# Which of the crystals of space group Cmcm has the mean nearest-neighbour distance we want

Here the search runs over 9 crystals of space group Cmcm: the aim is a mean nearest-neighbour distance of 1.857 Å, within 0.040 Å, and each candidate is calculated on its own with SevenNet-0 in SevenNet.

The mean atomic mass of each candidate is already known, and is listed below.

| candidate | mean atomic mass (u) |
|---|---|
| TiAl2 | 33.9 |
| TiAl2O5 | 22.7 |
| CuSO4 | 26.6 |
| Y3NbO7 | 42.9 |
| BaPIO2 | 65.4 |
| Al2SnO5 | 31.6 |
| MgSn2O5 | 42.7 |
| SrSi | 57.9 |
| CaRuO3 | 37.8 |

Earlier results for crystals of space group Cmcm show that those with a higher mean atomic mass mostly have a larger mean nearest-neighbour distance as well, which helps to guide the choice. For BaPIO2, the first crystal calculated, the mean nearest-neighbour distance is 2.361 Å. To bring the value down, the next choice has a lower mean atomic mass: Y3NbO7, at 42.9 u, giving 2.113 Å. Since the value is above the target, a crystal with a lower mean atomic mass comes next. TiAl2, whose mean atomic mass is 33.9 u, yields 2.741 Å. Contrary to the rule of thumb, TiAl2 takes us further from the target, a reminder that the mean atomic mass is not the whole story. We carry on. Since the value is above the target, a crystal with a lower mean atomic mass comes next. TiAl2O5, whose mean atomic mass is 22.7 u, yields 1.861 Å. With that result, the search has found its crystal, after four runs.